# Finding the biaxial strain in the (0001) plane that gives SiSnC2 (P6_3mc) the wanted minimum direct gap

The minimum direct gap of SiSnC2 (P6_3mc) depends on the biaxial strain in the (0001) plane. Target: 1.967 eV, tolerance 0.006 eV. Each run is a PBE calculation in GPAW. We can run at -2.4, -1.6, -0.8 and 0 % and at no other setting.

Start at 0 %. Result: 2.086 eV.

The first run used a setting at the end of the range. Its result was too high. Only settings on one side remain. The next run uses -0.8 %. It gives 2.074 eV.

Still short of the target. We continue in the same direction to -2.4 % and get 1.964 eV.

This falls within the tolerance, and the search is done.

Table of all runs, in the order performed:

| strain (%) | minimum direct gap (eV) |
|---|---|
| 0 | 2.086 |
| -0.8 | 2.074 |
| -2.4 | 1.964 |